## Searching crystals that contain oxygen for a wanted band gap

Question: which of the 11 crystals that contain oxygen reaches a band gap of 2.2 eV, within 0.1 eV? It is answered by calculating one candidate at a time with RPBE in GPAW. All structures come from an earlier relaxation with rev-vdW-DF2, a different method.

The table gives the known mean atomic mass of the candidates:

| candidate | mean atomic mass (u) |
|---|---|
| HfPbCO (P3m1) | 103.4 |
| MgGeO2 (C2/m) | 32.2 |
| CuGeO2 (P4/nmm) | 42.0 |
| ZnSnO2 (P4/nmm) | 54.0 |
| SiAs2TeO8 (Pm) | 36.1 |
| SiGeO4 (P-4m2) | 27.5 |
| SnO (Pmn2_1) | 67.4 |
| MgGeO2 (P4/nmm) | 32.2 |
| WSi2GeO8 (I-42m) | 36.7 |
| WSiAs2O8 (Pm) | 40.8 |
| MoSiAs2O8 (Pm) | 33.5 |

Since earlier results for crystals that contain oxygen mostly pair a higher mean atomic mass with a smaller band gap, this trend directs the search.

For CuGeO2, the first candidate, the calculation gives 0.0 eV. To bring the value up, SiGeO4 is taken next, since its mean atomic mass is lower (27.5 u). The result is 2.9 eV. Too high. Next is WSiAs2O8, chosen for its higher mean atomic mass of 40.8 u, and it gives 2.1 eV. The search therefore ends here, after three runs, with the crystal that reaches 2.2 eV.